### Looking through crystals that contain yttrium for a crystal of the right effective electron mass

The task is to pick, from 12 crystals that contain yttrium, a crystal whose effective electron mass is 1.3 mₑ, within 0.1 mₑ. The effective electron mass is computed with r2SCAN in VASP 6.6.1, one candidate after another.

From earlier calculations, the minimum direct gap of each candidate is already known:

\begin{tabular}{lrr}
\hline
candidate & structure & minimum direct gap (eV) \\
\hline
Y3Sc2InN6 & P2/m & 0.978 \\
YGe3H3O6 & R3m & 2.539 \\
YGaIn2N4 & Pm & 1.076 \\
La3YO6 & Pm & 4.410 \\
YPtSb & half-Heusler & 0.444 \\
YSc2GaN4 & Cmmm & 0.903 \\
Y3AgAs2Te2 & P-4m2 & 1.572 \\
YScGaN3 & C2/m & 1.500 \\
Y2ScInN4 & Cm & 1.718 \\
Y3Sc2In3N8 & Cm & 1.637 \\
YSc3In4N8 & P3m1 & 1.326 \\
KYHf2O6 & P4/mmm & 3.993 \\
\hline
\end{tabular}

In crystals that contain yttrium, the minimum direct gap and effective electron mass have tended to move together in earlier results: a larger minimum direct gap mostly means a larger effective electron mass. That guides the search.

Starting with Y3AgAs2Te2, the calculated effective electron mass is 1.1 mₑ. That falls short, so the next candidate is Y2ScInN4, with a larger minimum direct gap of 1.718 eV. Its result is 0.4 mₑ. Y2ScInN4 does not follow the rule of thumb: its result is further from the target. So other factors besides the minimum direct gap play a role. Since the result is too low, I moved to a crystal with a larger minimum direct gap, namely La3YO6 (4.410 eV), which gives 1.3 mₑ. That is within tolerance, so this crystal is the answer to the search.